Biaxial strain in the (001) plane and the mean nearest-neighbour distance of SiGeSn2O8 (Cmmm)

In this example, runs with PBE in ABINIT are made at different settings of biaxial strain in the (001) plane until the mean nearest-neighbour distance of SiGeSn2O8 (Cmmm) lies within 0.0020 Å of 1.9132 Å. Calculations are available only at the following settings: 0, +1.5, +3 and +4.5 %.

Starting at 0 %, the calculation gives 1.8810 Å.

The current value is too low, and stretching a crystal usually moves its atoms apart. Accordingly, +3 % is chosen next. It gives 1.9086 Å.

The direction was right, but the value is still short of the target. A run further along, at +4.5 %, gives 1.9205 Å.

Neither +3 % nor +4.5 % gives a result within the tolerance, although these neighbouring settings bracket the target of 1.9132 Å. Of the two, +3 % is closer, with 1.9086 Å. Interpolating linearly between them gives about +3.6 % for the target.

The table below lists all runs described above, in the order in which they were made.

```
strain (%)  mean nearest-neighbour distance (Å)
0                                        1.8810
3                                        1.9086
4.5                                      1.9205
```